Finding the pressure at which LiF (rock salt) reaches a set lattice parameter a

Problem: at which pressure does the lattice parameter a of LiF (rock salt) reach 3.91 Å, within 0.01 Å? Calculations with r2SCAN in VASP 6.6.1 answer this. At settings other than 0, 1.5, 3, 4.5 and 6 GPa, no runs are possible.

Starting at 0 GPa, the result is 3.98 Å.

The value so far is too high. Since pressure usually shortens the lattice parameters, the next setting is 1.5 GPa, which gives 3.96 Å.

The value moved toward the target without reaching it. Going further, to 4.5 GPa, gives 3.91 Å.

This is within the tolerance, so the search ends here.